Finding the right pressure for a chosen volume per atom in AlBiS3 (R3c)

At which pressure does the volume per atom of AlBiS3 (R3c) reach 21.462 Å³, within 0.030 Å³? Calculations with PET-OMat-S in UPET can answer this. Runs were possible at a fixed set of settings only. These were 0, 0.5, 1 and 1.5 GPa.

A first calculation at 0 GPa gives 21.828 Å³.

It is known that pressure lowers the volume per atom. With the value too high, the search turns to 1 GPa. The result there is 21.480 Å³. That meets the target of 21.462 Å³, so the search is over.